Biaxial strain in the (110) plane as a control on the mean nearest-neighbour distance of GdN (rock salt)

Calculations with PET-OMat-S in UPET serve to locate the biaxial strain in the (110) plane at which GdN (rock salt) reaches a mean nearest-neighbour distance of 2.482 Å, within 0.001 Å. Runs are possible at -1, -0.5, 0, +0.5 and +1 % only, so the answer has to be one of these settings.

The first run, at 0 %, gives 2.495 Å.
With the value too high, the choice of the next setting follows from the fact that stretching a crystal usually moves its atoms apart. It is −0.5 %, with a result of 2.482 Å.
This is within the tolerance, and the search ends after two runs.